## Screening crystals that contain titanium for a given density

I search 9 crystals that contain titanium for a density of 5.980 g/cm³ ± 0.200 g/cm³, calculating one candidate after another with PBE in VASP.

The table shows the mean atomic mass, which is known for all candidates.

| candidate | mean atomic mass (u) |
|---|---|
| Ti2WMoSi8 (C222) | 50.0 |
| HfTi3N4 (P4/mmm) | 47.3 |
| TiOF (R-3m) | 27.6 |
| TiTa2Nb2N5 (R3m) | 66.6 |
| LuTiB2O6 (R-3) | 34.0 |
| TiCd2GeO6 (R3) | 44.1 |
| HfTiTa2Si4 (Pmm2) | 87.6 |
| BaCaTi2O6 (P4/mmm) | 36.9 |
| TiMoHN (R3m) | 39.7 |

Guide for the choice: in earlier results for crystals that contain titanium, crystals with a higher mean atomic mass have mostly had a higher density.

I start with HfTi3N4, which gives 7.663 g/cm³. Too high. I pick LuTiB2O6, with a lower mean atomic mass of 34.0 u, and get 5.411 g/cm³. Drawing a straight line through the last two points, I expect the target at a mean atomic mass of roughly 37.4 u. I pick BaCaTi2O6 (36.9 u) and get 4.935 g/cm³. The run for BaCaTi2O6 goes against the tendency. Other factors besides the mean atomic mass matter. Since the value falls short, I move to a higher mean atomic mass and choose TiCd2GeO6 (44.1 u). The result is 6.066 g/cm³. This crystal fits the requirement. Search complete.